Among 13 crystals that contain cadmium, we seek a crystal whose effective electron mass equals 0.106 mₑ to within 0.020 mₑ. Candidates are calculated one after the other with SCAN, using VASP. Before these calculations, the structures were relaxed with PBE.

The following table lists the candidates together with their minimum direct gap, taken from earlier calculations.

```json
[
  {"candidate": "Zn3CdO4 (P3m1)", "minimum direct gap (eV)": 0.5},
  {"candidate": "BeCd2HgS4 (Pm)", "minimum direct gap (eV)": 1.3},
  {"candidate": "CdPbTeS (R3m)", "minimum direct gap (eV)": 1.1},
  {"candidate": "Li6CdO4 (P4_2/nmc)", "minimum direct gap (eV)": 3.3},
  {"candidate": "ZnCdSeS (Cm)", "minimum direct gap (eV)": 1.4},
  {"candidate": "Cd5Pb3Te8 (Cm)", "minimum direct gap (eV)": 1.3},
  {"candidate": "Mg2Zn2CdO5 (R3m)", "minimum direct gap (eV)": 1.0},
  {"candidate": "Zn2Cd3HgTe6 (P3m1)", "minimum direct gap (eV)": 0.4},
  {"candidate": "Zn5CdSeS5 (P3m1)", "minimum direct gap (eV)": 1.6},
  {"candidate": "Al2In2CdHgO8 (Pm)", "minimum direct gap (eV)": 0.8},
  {"candidate": "AlGaCd3SnO8 (Cm)", "minimum direct gap (eV)": 1.0},
  {"candidate": "Li2CdSiO4 (C222_1)", "minimum direct gap (eV)": 3.3},
  {"candidate": "BeCd2HgSe4 (Pm)", "minimum direct gap (eV)": 0.7}
]
```

In earlier results for crystals that contain cadmium, the minimum direct gap and the effective electron mass mostly rise together, a larger minimum direct gap corresponding to a larger effective electron mass. This trend directs the search.

Al2In2CdHgO8 is calculated first and gives 0.218 mₑ. This is too high, so a crystal with a smaller minimum direct gap is taken next: Zn3CdO4, with a minimum direct gap of 0.5 eV. It gives 0.118 mₑ. With this result the search among the crystals is complete, after two runs.